Setting the volume per atom of NbRu4MoC6 (P-6m2) through the choice of strain along [0001] under uniaxial stress

For NbRu4MoC6 (P-6m2), which strain along [0001] under uniaxial stress brings the volume per atom to 9.949 Å³, within 0.010 Å³? Each trial is a PBEsol calculation in Quantum ESPRESSO 7.5. The available settings are 0, +1.5, +3 and +4.5 %. There are no runs at any other setting.

Starting point: +3 %, which gives 10.077 Å³.
We know that stretching a crystal usually gives it more volume. With the current value too high, that points to 0 %, and the run there gives 9.943 Å³.
This lies within the tolerance of the target, and the search is done.